At which share of Li replaced by Na does the volume per atom of LiH (rock salt) come to 12.62 Å³, to within 0.30 Å³? This question is addressed through PET-OMAD-S calculations carried out in UPET 0.3.1. The runs are restricted to 0, 25, 50, 75 and 100 %, and no other settings are available.

The initial run was made at 100 % and produced 13.79 Å³. The first run used the setting at one end of the range, and its value came out too high. That leaves only the settings on one side, so 50 % is tried next. It gives 11.06 Å³. A linear estimate from the last two results places the target at about 79 %. The run was made at 75 %, the closest setting available, and yielded 12.48 Å³. This value agrees with the target of 12.62 Å³ within the tolerance, and the search ends here.

The table below gives the complete record of runs, arranged in the order in which they were made.

```
share replaced (%)  volume per atom (Å³)
100                                13.79
50                                 11.06
75                                 12.48
```